# Tuning the in-plane stress of Ge3N4 (P6_3/m) by biaxial strain in the (0001) plane

The aim is to find the biaxial strain in the (0001) plane that brings the in-plane stress of Ge3N4 (P6_3/m) to -4.1 GPa, to within 0.4 GPa. Calculations use PET-OMAD-S in UPET. Only the settings -1, -0.5, +0.5 and +1 % are available for runs.

The first run, at +0.5 %, gives 2.0 GPa.

Next comes -0.5 %, chosen because more stretching needs more tensile stress and the value so far is too high. This run gives -2.0 GPa.

The linear estimate from the last two runs is about -1.02 %. At -1 %, the nearest setting available, the result is -4.1 GPa.

Since this falls within the tolerance, no further run is needed.